The task is to identify which of 12 crystals of two elements has a mean nearest-neighbour distance within 0.0400 Å of 3.0264 Å, calculating the mean nearest-neighbour distance with revPBE in SIESTA for one candidate at a time. The following table gives the known mean atomic mass of every candidate.

| candidate | structure | mean atomic mass (u) |
|---|---|---|
| Na2Au | I4/mcm | 80.98 |
| Al2Ni | P-3m1 | 37.55 |
| SnO2 | C222_1 | 50.24 |
| ZrSi | Cmmm | 59.65 |
| SnO2 | rutile | 50.24 |
| NiSi2 | fluorite | 38.29 |
| RbBi2 | cubic Laves | 167.81 |
| B4C3 | R-3m | 11.32 |
| HfO2 | P3_121 | 70.16 |
| Al2Ir | P4/mmm | 82.06 |
| Ta2Nb | CdI2 type | 151.60 |
| Pd3Ir | Cu3Au type | 127.87 |

Earlier results for crystals of two elements show that those with a higher mean atomic mass mostly have a larger mean nearest-neighbour distance. This guides the choice of candidates.

The search begins with HfO2, which gives 1.9552 Å. To bring the value up, Ta2Nb is chosen for its higher mean atomic mass of 151.60 u. It yields 2.9871 Å. With this result the crystal in question is found, after two runs.